We want the strain along [010] under uniaxial stress at which NaLaZn2Ag2 (Cm) has a uniaxial stress of -0.556 GPa. A deviation of up to 0.100 GPa is acceptable. The calculations use PBEsol in GPAW 26.7.0. Only the settings -1.6, -0.8, +0.8 and +1.6 % are available for the calculations.

The first run is at +0.8 %. It gives 0.540 GPa. We have a value that is too high. It is known that more stretching needs more tensile stress. That points the search toward -0.8 %. With -0.8 % we obtain -0.505 GPa. The tolerance is met. The search took two runs.